**Searching sheets that contain bromine for a target band gap**

One candidate at a time, calculations with PBEsol in VASP determine the band gap until one of 14 sheets that contain bromine gives 2.8 eV within 0.1 eV. Each candidate already has a calculated mean nearest-neighbour distance from earlier work, listed here:

```
candidate	mean nearest-neighbour distance (Å)
MgFeBr3Cl	2.54
Bi2I2BrCl3	2.81
Mg4I5Br3	2.77
TiCdBr3Cl3	2.44
Cd2Sn2P2IBr	2.72
Bi2BrCl5	2.73
CrBr3	2.48
NbInBr2N2	2.26
Al2PBr	2.47
Cr2SBr2O	2.26
InBr3	2.69
Ca2CuBr2O2	2.37
Ga2PBr	2.44
In2PBr	2.65
```

For sheets that contain bromine, earlier results link a larger mean nearest-neighbour distance to a larger band gap in most cases. The choice of the next candidate follows this trend. The first candidate is Cd2Sn2P2IBr. Its band gap is 0.9 eV. Too low. A candidate with a larger mean nearest-neighbour distance follows, namely Bi2I2BrCl3 at 2.81 Å, and yields 2.8 eV. Bi2I2BrCl3 meets the target with 2.8 eV, after two runs.